# Solution: a crystal among crystals that contain zirconium with a set density

Problem: find a crystal among 12 crystals that contain zirconium with a density of 4.15 g/cm³, within 0.30 g/cm³. Method: calculate the density with r2SCAN in VASP, candidate by candidate.

Below, each candidate is listed with its mean atomic mass, which is known beforehand.

\begin{tabular}{lr}
\hline
candidate & mean atomic mass (u) \\
\hline
ZrWTe4 (Pc) & 130.91 \\
ZrHfTi2O8 (C2/m) & 41.12 \\
ZrNbN2 (P4/mmm) & 53.04 \\
ZrHf2NbO8 (Cmmm) & 55.76 \\
Ca2ZrTiO6 (Fm-3m) & 31.52 \\
ZrTa3C4 (C2/m) & 85.26 \\
ZrSe2 (Pca2\_1) & 83.06 \\
Li2ZrWO6 (R3) & 38.49 \\
Zr3TiO8 (P4/mmm) & 37.46 \\
ZrTa5C6 (P-3m1) & 89.00 \\
ZrNiSn (half-Heusler) & 89.54 \\
NaLaZrHfO6 (Cm) & 52.76 \\
\hline
\end{tabular}

In crystals that contain zirconium, as earlier results show, the density is mostly higher where the mean atomic mass is higher. This points to which candidate to take. For the first candidate, ZrTa5C6, the calculation gives 12.94 g/cm³. The result is above the target. We therefore turn to a crystal with a lower mean atomic mass, namely Ca2ZrTiO6 (31.52 u), and obtain 4.14 g/cm³. Ca2ZrTiO6 meets the target with 4.14 g/cm³, after two runs.